The density of In2AsN (R3m) as a function of the biaxial strain in the (11-20) plane

At what biaxial strain in the (11-20) plane does the density of In2AsN (R3m) come to 5.963 g/cm³, within a tolerance of 0.005 g/cm³? This is settled by calculations at the PBE level in VASP 6.6.1. Calculations are, however, available only at -0.5, 0, +0.5 and +1 %, so the answer must be drawn from these settings alone.

The first run, at 0 %, gives 5.933 g/cm³.

Because stretching a crystal usually lowers its density, a value that is too low indicates which side of the range to explore. The next run, at -0.5 %, yields 5.966 g/cm³.

As this is within the tolerance of the target, the search is complete, having required two runs in all.